Finding the pressure at which Ta6NbC7 (R-3m) reached a chosen volume per atom

Our goal was a volume per atom of 10.806 Å³, within 0.020 Å³, for Ta6NbC7 (R-3m). The question was which pressure gave this, and we found out by calculation with r2SCAN in VASP. We could only run calculations at 0, 3, 6, 9 and 12 GPa, so we limited the search to these settings.

Our first run was at 0 GPa. It gave 11.164 Å³.

We were too high at this stage. Since pressure lowers the volume per atom, we moved to 6 GPa, on the side that should correct this. That run gave 10.972 Å³.

A linear estimate from the last two runs put the target near 11.2 GPa. We used 12 GPa, the closest setting we could take, and obtained 10.795 Å³.

This was close enough. The setting 12 GPa gave 10.795 Å³, and the search was finished after three runs.